The question here is at which biaxial strain in the (001) plane the volume per atom of Ba2LuCu3O6 (P4/mmm) reaches 14.1 Å³, within 0.1 Å³. We answer it with r2SCAN calculations in the unnamed code. The list of possible settings is short: -2.4, -1.6, -0.8 and 0 %. Nothing outside that list can be run.

The first run is at -0.8 %, and it gives 14.4 Å³. The value so far is too high. We know that stretching a crystal usually gives it more volume, so the next setting should be on the side this points to. That is -1.6 %, and it gives 14.3 Å³. The last step helped but didn't go far enough. At -2.4 %, further along, we get 14.1 Å³. That is within the tolerance of the target, so the search ends here.